## A target elastic constant C44 among crystals of space group P-3m1

Calculations with PET-OMat-S in UPET 0.3.1 search 10 crystals of space group P-3m1 for an elastic constant C44 of 62.6 GPa, within 6.0 GPa. One candidate is calculated at a time. The table lists the candidates with their mean nearest-neighbour distance. The values come from earlier calculations.

```
candidate,mean nearest-neighbour distance (Å)
Hf2TiCN2,2.233
LiMg2,3.080
Fe2Co3Pt,2.453
Ge3C,2.122
Cd3Ag2Au3Pd4,2.799
FeMo2,2.618
Hf2CrN3,2.177
Co3Pd,2.512
Mn3CdTe4,2.890
NaLiHg2Te2,3.135
```

The search was guided by earlier results for crystals of space group P-3m1. In these, the elastic constant C44 is mostly lower where the mean nearest-neighbour distance is larger. The search starts with Hf2TiCN2. The result is 172.8 GPa. This exceeds the target. Mn3CdTe4 is chosen next, since its mean nearest-neighbour distance of 2.890 Å is larger. The result is 9.1 GPa. By a linear estimate, the target lies at a mean nearest-neighbour distance of about 2.675 Å. The nearest candidate left is FeMo2 (2.618 Å). It gives 51.6 GPa. From the last two results, a linear estimate gives a mean nearest-neighbour distance of about 2.548 Å. The next candidate is Co3Pd, with 2.512 Å. It gives 62.9 GPa. This is the crystal that was looked for. No further crystals were checked.